Runs with r2SCAN in the unnamed code are used to locate the biaxial strain in the (100) plane at which the mean nearest-neighbour distance of ZrTiN2 (P4/mmm) equals 2.2317 Å, within 0.0009 Å. The calculations can be done at 0, +0.75, +1.5 and +2.25 % and at no other settings.

At 0 % the first run gives 2.2130 Å. With the value too low, +0.75 % is taken next, since stretching a crystal usually moves its atoms apart. Obtained: 2.2246 Å. A linear estimate gives about +1.21 %. Run at +1.5 %, nearest possible: 2.2279 Å. Straight-line estimate: +2.36 %. Next run at the nearest available setting, +2.25 %. Result 2.2315 Å. The target was 2.2317 Å, and this result is within tolerance. Done.